### Picking one of the crystals that contain arsenic to match a density of states near the Fermi level

The aim is to find, among 12 crystals that contain arsenic, one with a density of states near the Fermi level of 0.71 states/eV per atom (tolerance 0.02 states/eV per atom). Each candidate is calculated in turn with LDA in GPAW 26.7.0. Structures were not relaxed at this level but taken from a rev-vdW-DF2 relaxation. The table lists the candidates and their mean atomic mass, which is known in advance.

```json
[
  {"candidate": "Al2In2AsN3 (P3m1)", "mean atomic mass (u)": 50.07},
  {"candidate": "CdPbAsCl (P3m1)", "mean atomic mass (u)": 107.50},
  {"candidate": "Ni2AsPSe6 (Cm)", "mean atomic mass (u)": 69.71},
  {"candidate": "Sn2AsI (Pmc2_1)", "mean atomic mass (u)": 109.81},
  {"candidate": "WAs2 (I4/mmm)", "mean atomic mass (u)": 111.23},
  {"candidate": "Al2B2AsN3 (P3m1)", "mean atomic mass (u)": 24.07},
  {"candidate": "InBAsN (P3m1)", "mean atomic mass (u)": 53.64},
  {"candidate": "VGe2As (R3m)", "mean atomic mass (u)": 67.78},
  {"candidate": "AlBAs2 (Cmm2)", "mean atomic mass (u)": 46.91},
  {"candidate": "Fe2AsCl (P4mm)", "mean atomic mass (u)": 55.52},
  {"candidate": "Cu2AsCl (P4mm)", "mean atomic mass (u)": 59.37},
  {"candidate": "Al2Ga2AsN3 (P3m1)", "mean atomic mass (u)": 38.79}
]
```

In crystals that contain arsenic, the mean atomic mass and density of states near the Fermi level have mostly moved together in earlier results: a higher mean atomic mass, a higher density of states near the Fermi level. That is used to pick the next candidate. First candidate: CdPbAsCl, with a density of states near the Fermi level of 0.24 states/eV per atom. That is below target. Next is WAs2, with a higher mean atomic mass of 111.23 u. Result: 0.70 states/eV per atom. This crystal meets the target within the tolerance. Total: two runs.